Calculations with MACE-MPA-0 in MACE, made for one candidate at a time, are to find which of 15 crystals that contain sulfur has a maximum zone-centre phonon frequency without LO shift of 183.09 cm⁻¹, within 8.00 cm⁻¹.

The mean atomic mass of each candidate is already known and is listed below.

```
candidate   structure  mean atomic mass (u)
HgPbTeS           R3m                141.86
Zr2HfVS8        P-4m2                 55.70
ZrHfTi2S8        P422                 51.83
TiMnCu2S4       I-42m                 44.77
KRu2S6          Fd-3m                 48.18
Zn4Te2SeS        P3m1                 78.47
MgSnTeS        P4/mmm                 75.67
Zn4TeS3          P3m1                 60.66
CaZn3S4          Amm2                 45.56
Y2SO2           P-3m1                 48.37
Pb2SeS           Pmmn                131.36
NaLaTi2S6      P4/mmm                 45.00
Cd2SeS            R3m                 83.96
La4P2S3         P-6m2                 79.31
Hg5Te2SeS2       I4mm                140.12
```

Since earlier results for crystals that contain sulfur mostly pair a higher mean atomic mass with a lower maximum zone-centre phonon frequency without LO shift, the candidates are chosen accordingly.

For TiMnCu2S4, the first candidate, the calculated maximum zone-centre phonon frequency without LO shift is 371.18 cm⁻¹.

Since the value is too high, Hg5Te2SeS2 is chosen next for its higher mean atomic mass of 140.12 u. It yields 167.20 cm⁻¹.

A straight line through the last two results suggests a mean atomic mass near 132.69 u. Pb2SeS, at 131.36 u, is the nearest remaining candidate and yields 188.27 cm⁻¹.

It is thus the crystal that was looked for.